# Selecting among crystals of three elements by volume per atom

Goal: a volume per atom of 21.046 Å³, within 0.500 Å³, among 15 crystals of three elements. Candidates are calculated singly with r2SCAN+rVV10 in VASP. Each candidate comes with its mean atomic mass, which is already known:

```
candidate	structure	mean atomic mass (u)
ZnHg4S5	R3m	102.80
NaTlSe2	R-3m	96.33
HfMoN2	Pmm2	75.61
LiYS2	R-3m	39.99
ZrMoSe4	P-6m2	83.84
NaAl2As2	R-3m	45.36
ScRuGe	P-62m	72.89
GePb5O8	P-1	88.33
BAsN2	R3m	28.44
In2AsN	P-4m2	79.64
MoPbO3	cubic perovskite	70.23
Cu7AuO4	P2/m	58.82
As2Te2S	R3m	87.42
HfCo2Si2	I4/mmm	70.51
ZnSnO3	R3m	46.42
```

For crystals of three elements, earlier results link mean atomic mass and volume per atom: where the mean atomic mass is higher, the volume per atom is mostly larger. This trend guides the choice.

First comes LiYS2, whose volume per atom is 20.111 Å³. The value falls short of the target. A crystal with a higher mean atomic mass is next, ZnSnO3 with 46.42 u, and it gives 11.723 Å³. Against the rule of thumb, ZnSnO3 moved the value away from the target. The mean atomic mass alone does not decide the outcome. To bring the result up toward the target, we choose a higher mean atomic mass: ZrMoSe4 with 83.84 u, giving 23.044 Å³. Joining the last two results by a straight line gives a mean atomic mass of about 77.24 u. Among those left, HfMoN2, at 75.61 u, is nearest. Its result is 10.797 Å³. A straight line through the last two results puts the target at a mean atomic mass of about 82.50 u. Of the remaining candidates, In2AsN comes nearest, at 79.64 u, and gives 21.152 Å³. This crystal is the one sought, and the search ends.